To find which of 14 crystals that contain phosphorus reaches a maximum zone-centre phonon frequency without LO shift of 534.25 cm⁻¹ within 20.00 cm⁻¹, the maximum zone-centre phonon frequency without LO shift is calculated for one candidate after another with PET-OMAD-S in UPET.

The mean atomic mass of each candidate is already known and is listed below.

| candidate | structure | mean atomic mass (u) |
|---|---|---|
| SrZn2P2 | P-3m1 | 56.1 |
| AlInP2 | R3m | 50.9 |
| AlGa3P4 | P3m1 | 45.0 |
| Nb2PNO | P2/m | 49.4 |
| AlIn3Sb2P2 | Amm2 | 84.6 |
| AlPS4 | I-4 | 31.0 |
| MgGeAsP | R3m | 50.7 |
| AuB3P3 | Pm | 46.0 |
| CsSn2PCl6 | P4/mmm | 61.4 |
| NbAs2PI2 | Imm2 | 87.9 |
| Al4SbP3 | R3m | 40.3 |
| Ga4Bi2SbP | I-42m | 106.2 |
| TaP | I4_1md | 106.0 |
| GaInP2 | P-4m2 | 61.6 |

The choice follows a trend seen in earlier results for crystals that contain phosphorus: where the mean atomic mass is higher, the maximum zone-centre phonon frequency without LO shift is mostly lower.

First calculated: TaP, at 394.15 cm⁻¹. Since the value is below the target, a candidate with a lower mean atomic mass follows: NbAs2PI2, at 87.9 u. Result: 330.23 cm⁻¹. NbAs2PI2 does not follow the rule of thumb: its result moved away from the target. Other factors besides mean atomic mass play a part. Since the value is below the target, a candidate with a lower mean atomic mass follows: GaInP2, at 61.6 u. Result: 329.64 cm⁻¹. The result for GaInP2 lies further from the target, although the mean atomic mass suggested otherwise. The search continues with this in mind. To bring the value up, Al4SbP3 is taken next, with a lower mean atomic mass of 40.3 u. It gives 433.54 cm⁻¹. The value is below the target, so AlPS4 comes next. Its mean atomic mass, 31.0 u, is lower, and its result is 538.46 cm⁻¹. It matches the target of 534.25 cm⁻¹. Search complete after five runs.